Sc3SnB (Pm-3m): finding the strain along [111] under uniaxial stress that gives a chosen uniaxial stress

Which strain along [111] under uniaxial stress brings the uniaxial stress of Sc3SnB (Pm-3m) to 1.634 GPa, within 0.300 GPa? Calculations with LDA, carried out in CP2K, settle this. The available runs are limited to -2, -1, +1 and +2 %.

We begin at −2 %. The result is −3.319 GPa.

The value so far is too low. It is known that more stretching needs more tensile stress. The next setting is therefore −1 %, on the side this points to. It gives −1.629 GPa.

A linear estimate from the last two runs puts the target near +0.9 %. We run at +1 %, the closest available setting, and obtain 1.580 GPa.

This value is close enough to the target of 1.634 GPa. No further run is needed.